For GaBO3 (R-3c), the biaxial strain in the (0001) plane is varied until the minimum direct gap comes to 4.275 eV within 0.040 eV, with each run calculated by LDA in CP2K. Relaxation of the structures had been done with r2SCAN before this step. For now, the runs are limited to the settings -2.4, -1.2, 0, +1.2 and +2.4 %.

At 0 %, the first result is 4.066 eV.

As the value is below the target and the direction is not yet known, a run at +1.2 % follows. The result is 3.846 eV.

Following a linear estimate from the last two results, the target lies near -1.1 %, so the next run is at -1.2 %. It gives 4.258 eV.

That is close enough to 4.275 eV, and the search stops after three runs.